Among 10 films that contain arsenic, one with an electron affinity of 4.81 eV is sought. The tolerance is 0.04 eV. Candidates are calculated one after another with PBE0@PBE in GPAW 26.7.0. The crystal structures had been relaxed with r2SCAN before these calculations. The band gap of each candidate is known from earlier calculations. The table lists these values.

```
candidate,crystal structure,film,band gap (eV)
Al2GaAs3(11-20),P3m1,6.0 Å,1.65
Al2SbAs(11-20),R3m,10.5 Å,1.77
Al3As2P(110),–,"12 Å, P at the surface",2.34
Al2GaInSbAs3(010),Cm,8.3 Å,2.31
Al4SbAs2P(11-20),P3m1,10.2 Å,2.33
Ga3As2P(100),I-4m2,10.0 Å,2.15
AlAs(110),zinc blende,6.0 Å,1.64
B3Sb2As(100),Imm2,7.2 Å,1.74
GaB2As3(100),Imm2,5.4 Å,1.22
In2AsP(11-20),P3m1,8.4 Å,2.47
```

The choice of candidates is guided by earlier results. For films that contain arsenic, those with a larger band gap mostly have a smaller electron affinity.

A first calculation for B3Sb2As(100) yields an electron affinity of 3.89 eV.

Too low a value calls for a smaller band gap. The next candidate is AlAs(110), at 1.64 eV. The result is 4.51 eV.

The result is too low. So the search turns to a smaller band gap. The choice is GaB2As3(100), at 1.22 eV. Its result is 4.79 eV.

The target of 4.81 eV is reached within the tolerance. This crystal is the answer, found after three runs.